We look for a crystal with a maximum gap near the Fermi level of 0.9 eV, within 0.1 eV. There are 15 point defects in crystals that contain gallium to choose from. Each candidate is calculated on its own, with PBEsol in the unnamed code.

Earlier calculations provide one more number per candidate, the distance to the site's neighbours. See the table.

| candidate | crystal structure | defect | mean distance to neighbours (Å) |
|---|---|---|---|
| InGaZnO4 | R3m | Si-doped, cell of 28 atoms | 1.765 |
| Ca2Ga2O5 | Ima2 | Al-doped, cell of 36 atoms | 1.935 |
| Sc2GaInN4 | P2_1/m | Ti-doped, cell of 32 atoms | 2.140 |
| ScGaO3 | R3c | 25% Sn | 2.212 |
| Zn3Ga2Se6 | R3 | B-doped, cell of 33 atoms | 2.108 |
| Sc2GaInO6 | R3 | Zn-doped, cell of 40 atoms | 2.089 |
| GaAl3N4 | Pm | Mg-doped, cell of 32 atoms | 2.044 |
| NbGaO4 | C2/m | Sn-doped, cell of 36 atoms | 2.058 |
| Sc2GaN3 | Cmc2_1 | Cd-doped, cell of 36 atoms | 2.295 |
| ZnGa2O4 | spinel | Co-doped, cell of 28 atoms | 1.926 |
| GaAs | zinc blende | In-doped, cell of 54 atoms | 2.581 |
| GaCuTe2 | I-42d | Zn-doped, cell of 32 atoms | 2.615 |
| GaInS2 | – | 25% Ge, sheet | 2.514 |
| GaAlN2 | P3m1 | O-doped, cell of 48 atoms | 1.969 |
| Y3Al2GaIn2N8 | Cm | Ca-doped, cell of 32 atoms | 2.368 |

For point defects in crystals that contain gallium, earlier results show that a larger distance to the site's neighbours mostly goes with a smaller maximum gap near the Fermi level. We use this to pick the next candidate.

1. We start with Co-doped ZnGa2O4. Its maximum gap near the Fermi level comes out as 1.3 eV.
2. The result is too high. Next comes a crystal with a larger distance to the site's neighbours. We take Mg-doped GaAl3N4 (2.044 Å) and get 3.3 eV.
3. The result for Mg-doped GaAl3N4 moved away from the target. This goes against the rule of thumb. So the distance to the site's neighbours is not all that counts. We continue the search. To bring the result down, a crystal with a larger distance to the site's neighbours is chosen, namely In-doped GaAs at 2.581 Å, and it yields 0.4 eV.
4. The linear estimate for the distance to the site's neighbours is about 2.488 Å. No crystal left matches it exactly. GaInS2 with 25% Ge comes closest with 2.514 Å and gives 0.9 eV.

This is the crystal we were looking for.